A search among crystals of space group P-6m2 that contain chlorine for a chosen formation energy

I sought, among 8 crystals of space group P-6m2 that contain chlorine, a crystal with a formation energy of -0.4475 eV/atom within 0.0300 eV/atom. The formation energy was computed with PBE in ABINIT, one candidate at a time. The following table summarises the volume per atom of each candidate, taken from calculations carried out earlier.

<table>
<tr><th>candidate</th><th>volume per atom (Å³)</th></tr>
<tr><td>Be2InN2Cl</td><td>11.37</td></tr>
<tr><td>YBe2N2Cl</td><td>11.89</td></tr>
<tr><td>Be2GaN2Cl</td><td>10.13</td></tr>
<tr><td>Cs6S2ICl</td><td>54.25</td></tr>
<tr><td>LuBe2N2Cl</td><td>11.47</td></tr>
<tr><td>Cs6Se2ICl</td><td>58.50</td></tr>
<tr><td>Cs6IClO2</td><td>41.27</td></tr>
<tr><td>LaBe2N2Cl</td><td>12.93</td></tr>
</table>

Among crystals of space group P-6m2 that contain chlorine, a larger volume per atom has mostly gone together with a lower formation energy in earlier results, and I let this guide my choice.

1. The first candidate is LaBe2N2Cl, with a formation energy of -0.7912 eV/atom.
2. Too low. The next choice is therefore Be2GaN2Cl, with a smaller volume per atom of 10.13 Å³. Its result is -0.4271 eV/atom.

I thus arrive at Be2GaN2Cl, whose value of -0.4271 eV/atom meets the target of -0.4475 eV/atom.